The aim was to find, among 14 crystals of three elements, a crystal whose band gap equals 1.451 eV to within 0.070 eV. Each candidate was calculated in turn using PBE+D3(BJ) in CP2K 2026.2. Prior to these calculations, all structures were relaxed with r2SCAN.

For each candidate the mean atomic mass is already available, and the values are listed below.

```
candidate     structure  mean atomic mass (u)
K5LiS3            P-62m                 33.18
Ga4As3N           P-43m                 64.71
Cu3Ag3Sn2          P4mm                 93.96
LiInTe2           I-42d                 94.24
GaAgSe2           I-42d                 83.88
Al2Ga3Sb5            C2                 87.19
K3Au3Bi2          P-6m2                140.77
K5CuS3            P-62m                 39.47
AlGa2N3            Imm2                 34.74
K5NaS3            P-62m                 34.96
Cd3SeS2            P3m1                 80.05
Al4GaP5            Imm2                 33.25
LiInSe2           I-42d                 69.93
RbCuSe     half-Heusler                 76.00
```

For crystals of three elements, previous calculations indicate that those with a higher mean atomic mass mostly have a smaller band gap, and the next candidate was chosen on this basis.

The first candidate, K5CuS3, gave a band gap of 0.580 eV. Since the value was too low, K5LiS3 was calculated next, its mean atomic mass of 33.18 u being lower. The result was 1.640 eV. The result lies above the target. The next candidate, K5NaS3, has a higher mean atomic mass (34.96 u) and gave 1.449 eV. As the value lies within the tolerance, this is the crystal sought, found after three runs.